The task is to find, among 12 crystals that contain aluminium, one with a band gap of 5.29 eV, to within 0.10 eV. Each candidate is calculated separately with RPBE in GPAW. All structures were first relaxed with PBE. Only then were the listed properties calculated, with a different method. The following table gives the known mean atomic mass of every candidate.

\begin{tabular}{lrr}
\hline
candidate & structure & mean atomic mass (u) \\
\hline
LuScAlInO6 & R3 & 45.77 \\
AlB5N6 & P31m & 13.76 \\
Al2SbP & R3m & 51.67 \\
Hf8Al3Ga & P422 & 131.55 \\
AlInCu2O4 & P-3m1 & 41.61 \\
AlGaCd3SnO8 & Cm & 48.62 \\
Sr2TaAlO6 & Fm-3m & 47.92 \\
Hf2Al & I4/mcm & 127.99 \\
Ba4Nb2AlFeO12 & Amm2 & 50.50 \\
Sc5AlN6 & P31m & 27.98 \\
AlGa2InSb4 & Pmm2 & 96.04 \\
AlGaIn2As2N2 & P2 & 63.03 \\
\hline
\end{tabular}

Earlier data on crystals that contain aluminium show a tendency that helps here. Those with a higher mean atomic mass mostly have a smaller band gap, and the next candidate is chosen accordingly.

First calculated is Sc5AlN6, and the result is 0.82 eV. The value is too low. A lower mean atomic mass should help, so AlB5N6 (13.76 u) is next. Its result is 5.23 eV. With this result the search is complete, and this is the crystal that was looked for.